Target: a band gap of 1.92 eV for ZnTe (zinc blende), tolerance 0.02 eV. Variable: biaxial strain in the (001) plane. Calculations: HSE06@PBE in GPAW 26.7.0. The crystal structures were relaxed beforehand with a different method, PBEsol. The set of permitted settings is 0, +1, +2 and +3 %. Runs outside this set are not possible.

At 0 %, the first result is 2.23 eV. First run at an extreme setting: value too high. Remaining settings are all on one side. Next run: +1 %, result 2.13 eV. A straight line through the last two runs reaches the target at about +3.1 %. The nearest available setting is +3 %, which gives 1.93 eV. This satisfies the tolerance, so no further runs are needed. Total: three runs.